# Density as a selection criterion within crystals that contain zirconium

This section describes a search among 15 crystals that contain zirconium for a density of 11.327 g/cm³, within a tolerance of 0.200 g/cm³. Each candidate was calculated in turn with SCAN as implemented in VASP 6.6.1. The mean atomic mass of every candidate is known in advance and is listed below.

```
candidate              mean atomic mass (u)
Zr2Si3C5 (P3m1)                        32.7
ZrAlNi2 (P6_3/mmc)                     58.9
ZrPb3 (I4/mmm)                        178.2
ZrWSi (P3m1)                          101.0
Zr2CuSb3 (P-4m2)                      101.9
ZrPtGe (half-Heusler)                 119.6
Ba2ZrO4 (I4/mmm)                       61.4
ZrAl2PbO6 (P4/mmm)                     44.8
SrCaZr2O6 (Fm-3m)                      40.6
BaSrZrHfO6 (P2/m)                      59.1
ZrTiSi4 (F222)                         41.9
ZrSi2N4 (spinel)                       29.1
ZrHfTiGeO8 (I-4)                       43.2
Zr2Hf2O (P4/mmm)                      111.1
Zr2PdSb3 (P-4m2)                      109.0
```

Earlier results for crystals that contain zirconium show that those with a higher mean atomic mass mostly have a higher density. We use this to guide the choice of candidates.

1. For the first candidate, SrCaZr2O6, the calculation yields a density of 4.798 g/cm³.
2. Since the result is too low, we moved to a higher mean atomic mass and calculated ZrPb3 (178.2 u), obtaining 11.223 g/cm³.

This crystal therefore meets the requirement, and no further candidates need to be calculated.